The aim is to find which of 9 crystals of space group Pmm2 has a maximum zone-centre phonon frequency without LO shift of 505.8 cm⁻¹, within 20.0 cm⁻¹. The maximum zone-centre phonon frequency without LO shift is calculated with PBEsol in the unnamed plane-wave code, one candidate at a time. From earlier calculations, the candidates have the following volumes per atom.

| candidate | volume per atom (Å³) |
|---|---|
| Sr2VInS6 | 23.87 |
| SrTi2PbO6 | 12.12 |
| GaIn3Sb3N | 27.29 |
| YZrHf2 | 23.59 |
| Sr2TaBiO6 | 16.64 |
| K2NbSbO6 | 12.63 |
| BeCdSeS | 20.36 |
| RuOsB4 | 8.95 |
| CdHgSeS | 26.71 |

Among crystals of space group Pmm2, a larger volume per atom has mostly gone with a lower maximum zone-centre phonon frequency without LO shift in earlier results. The search uses this as a guide.

The first candidate is YZrHf2, with a maximum zone-centre phonon frequency without LO shift of 175.1 cm⁻¹. To raise the result, Sr2TaBiO6 is chosen for its smaller volume per atom of 16.64 Å³. It gives 776.4 cm⁻¹. A straight line through the last two results puts the target at a volume per atom of about 19.77 Å³. Of those left, BeCdSeS comes nearest (20.36 Å³) and gives 512.5 cm⁻¹. The result meets the target of 505.8 cm⁻¹ within tolerance, and the search ends with this crystal after three runs.